Finding a match in Debye temperature among crystals that contain palladium

I wanted one of 12 crystals that contain palladium with a Debye temperature of 220 K, within 9 K. The candidates were calculated one by one with PBEsol in the unnamed plane-wave code.

The table below lists the mean nearest-neighbour distance of each candidate, as known from earlier calculations.

| candidate | structure | mean nearest-neighbour distance (Å) |
|---|---|---|
| VPdPt | Pmmn | 2.653 |
| MnFePdSi | F-43m | 2.516 |
| CuPd3 | I4/mmm | 2.680 |
| InAu2Pd | P4/mmm | 2.863 |
| TiPdSi | P-62m | 2.497 |
| PdSe2 | Pa-3 | 2.491 |
| Na2PdC2 | P-3m1 | 1.950 |
| SrCuPdGe2 | I-4m2 | 2.649 |
| MnPdSb | half-Heusler | 2.651 |
| ZnPd | P4/mmm | 2.625 |
| InAu2Pd | P3m1 | 2.768 |
| In4CoPd | P4/mmm | 2.671 |

Earlier results for crystals that contain palladium show that a larger mean nearest-neighbour distance mostly goes with a lower Debye temperature, so that's a useful guide for picking the next candidate.

1. ZnPd comes first, at 329 K.
2. Since the result is above the target, I picked a crystal with a larger mean nearest-neighbour distance, InAu2Pd (P4/mmm) with 2.863 Å, and got 186 K.
3. Going by a straight line through the last two results, the target sits at roughly 2.806 Å in mean nearest-neighbour distance. Next is InAu2Pd (P3m1) (2.768 Å), the closest match left, at 169 K.
4. InAu2Pd (P3m1) went in the opposite direction to what the mean nearest-neighbour distance suggested, so the mean nearest-neighbour distance is only a rough guide. Since the result is below the target, I picked a crystal with a smaller mean nearest-neighbour distance, MnPdSb with 2.651 Å, and got 223 K.

This one meets the target of 220 K, so the search ends here after four runs.